This search determines the pressure that brings the lattice parameter a of RuGeSe4 (Cmmm) to 8.293 Å (tolerance 0.005 Å). Each run is a PBE calculation in CP2K 2026.2. Runs are available only at 0, 0.5, 1 and 2 GPa.

Run 1 at 0 GPa: 8.339 Å.

Because pressure usually shortens the lattice parameters, a value that is too high calls for a move toward 0.5 GPa. That run gives 8.314 Å.

From the last two runs, a straight line places the target at roughly 0.92 GPa, so the nearest available setting, 1 GPa, is run next and gives 8.290 Å.

The search is complete after three runs, since this value is within the tolerance.